Which of the crystals of space group P-4m2 has the wanted bulk modulus

Target: a bulk modulus of 198 GPa, within 6 GPa, among 11 crystals of space group P-4m2. Candidates are computed in turn with SevenNet-l3i5 in SevenNet 0.13.0. From earlier calculations, the candidates have the following mean nearest-neighbour distances:

```
candidate      mean nearest-neighbour distance (Å)
CdSnAs2                                      2.678
In2SbP                                       2.689
NbCo3Cu3Ru                                   2.572
Ga2SbP                                       2.484
Sc2MnFeSi2                                   2.512
LiMg2In2Ni3                                  2.687
In2AsP                                       2.617
Hf4Si2GeSnO16                                1.810
MnFe3CoNi3                                   2.463
ZnSnAs2                                      2.542
Al2SbP                                       2.495
```

Earlier results for crystals of space group P-4m2 show that a larger mean nearest-neighbour distance mostly goes with a lower bulk modulus, which guides the choice.

1. The first candidate, CdSnAs2, gives 48 GPa.
2. The result is too low. Next comes Hf4Si2GeSnO16, whose mean nearest-neighbour distance is smaller (1.810 Å). It gives 201 GPa.

The result for Hf4Si2GeSnO16, 201 GPa, lies close enough to 198 GPa. This took two runs.